For Ge2TeSe (Cm), the thickness of a film with (010) faces is varied until the band gap reaches 0.749 eV within 0.006 eV. Each run is a WC calculation in SIESTA. All structures were first relaxed with r2SCAN, and these relaxed structures were used here. No values are stored for settings other than 6.1, 8.1, 10.1 and 12.1 Å.

The search opens with a run at 10.1 Å, which gives 0.848 eV.

At this point the value is too high. To find out which way to go, a run at 6.1 Å is added, and it gives 0.866 eV.

Moving in this direction took the value further from the target, so the next run switches sides to 12.1 Å. It gives 0.752 eV.

That result is close enough to 0.749 eV, and the search stops after three runs.

For reference, the runs described above appear in the following table in the sequence in which they were performed.

```
thickness (Å),band gap (eV)
10.1,0.848
6.1,0.866
12.1,0.752
```